The task in this exercise is to find the pressure that brings the density of Zr2Fe2AsI (R3m) to 8.18 g/cm³, to within 0.03 g/cm³, using PBE as implemented in GPAW 26.7.0. Calculations are available only at the following settings: 0, 2.5, 5 and 10 GPa.

Starting at 0 GPa, the calculation yields 7.68 g/cm³. The value so far is too low. Because pressure raises the density, the next setting should lie on the side this indicates, so we try 5 GPa. It gives 7.95 g/cm³. The linear estimate from the last two runs is about 9.3 GPa. Taking the nearest setting, 10 GPa, we find 8.18 g/cm³. Here the result meets the target within the tolerance, and the search is complete after three runs.